The task is to find the biaxial strain in the (0001) plane giving La5YO9 (P3m1) a mean nearest-neighbour distance of 2.375 Å, to within 0.003 Å. Runs are done with PBE in VASP. Only the settings -2.4, -1.2, 0, +1.2 and +2.4 % are available for runs.

The first run, at 0 %, gives 2.402 Å.

The value so far is too high. Since stretching a crystal usually moves its atoms apart, the next run used -2.4 %, which gave 2.375 Å. This is within tolerance of the target, so the search ends.